Calculations with PBEsol in GPAW tell us at which thickness of a film with (11-20) faces the mean nearest-neighbour distance of SiSnC2 (R3m) equals 1.8412 Å within 0.0040 Å. Only the settings 5, 6.6, 8.3 and 10 Å are available for a run, and the search stays within them.

The search begins at 8.3 Å, which gives 1.9152 Å.

This is too high, and a single run does not show which way to go. A second run at 5 Å gives 1.8413 Å.

The result falls within the tolerance, which completes the search.